I am searching 8 crystals of space group P3m1 for a band gap of 1.102 eV, within 0.080 eV, calculating one candidate at a time with HSE06@PBE in GPAW. Geometries: relaxed earlier with PBE, then kept fixed for these calculations.

Candidates with their mean atomic mass, known in advance:

| candidate | mean atomic mass (u) |
|---|---|
| ZnCd3SeS3 | 72 |
| RbAgGeF6 | 42 |
| MgZn2Te3 | 90 |
| Zn5Hg3S8 | 74 |
| CsAu3AsCl | 139 |
| MgSn2O3 | 52 |
| YAl2Ga3N6 | 36 |
| Zn8Te3SeS4 | 70 |

I go by a trend among crystals of space group P3m1: a higher mean atomic mass usually comes with a smaller band gap.

I started with ZnCd3SeS3 and got 1.972 eV. That is too high, so next is a crystal with a higher mean atomic mass: MgZn2Te3, at 90 u. It gives 1.970 eV. The result is above the target, so I picked CsAu3AsCl, with a higher mean atomic mass of 139 u. Result: 1.066 eV. That matches 1.102 eV within tolerance, so I have my crystal.